# Pressure as a control parameter for the minimum direct gap of NaYF4 (R-3m)

This section determines which pressure brings the minimum direct gap of NaYF4 (R-3m) to 6.78 eV within 0.02 eV, using LDA in FLEUR. Calculations are available only at 0, 2.5, 5 and 7.5 GPa.

Beginning at 5 GPa, the calculation returns 7.02 eV. The value exceeds the target, but one run alone does not reveal the direction to go. A second run at 7.5 GPa gives 7.13 eV.

A straight line through the last two runs reaches the target at about -0.5 GPa. The nearest available setting is 0 GPa, which gives 6.77 eV. The result is close enough to 6.78 eV to lie within the tolerance, so the search stops here.